Target: an estimated Vickers hardness of 10.67 GPa, within 1.00 GPa. Candidates: 11 crystals that contain nitrogen. Each is calculated in turn with PBEsol in VASP.

For each candidate, the bulk modulus was calculated earlier. The table below collects these values.

| candidate | structure | bulk modulus (GPa) |
|---|---|---|
| BN | zinc blende | 387.05 |
| Al3AsPN | P3m1 | 94.15 |
| AlB2N3 | P3m1 | 288.05 |
| Si3N4 | Fd-3m | 308.65 |
| InAlN2 | P-4m2 | 166.39 |
| In2PN | P-4m2 | 91.25 |
| AlGaB2N4 | P-42m | 266.63 |
| Ga2InN3 | I-4m2 | 167.14 |
| AlGaInN3 | P2_1 | 173.98 |
| GaN | P4_2/mnm | 175.69 |
| GaInN2 | R3m | 153.77 |

The choice of candidates relies on earlier results for crystals that contain nitrogen. There, the estimated Vickers hardness mostly rises with the bulk modulus. Those with a higher bulk modulus mostly have a higher estimated Vickers hardness. The search starts with GaN. The calculated estimated Vickers hardness is 13.35 GPa. Since the value is too high, InAlN2 follows. Its bulk modulus of 166.39 GPa is lower. The calculation gives 11.90 GPa. The last result is too high. A crystal with a lower bulk modulus is next. This is GaInN2, with a bulk modulus of 153.77 GPa. It gives 10.60 GPa. With 10.60 GPa, GaInN2 matches the target of 10.67 GPa. No further candidates are calculated.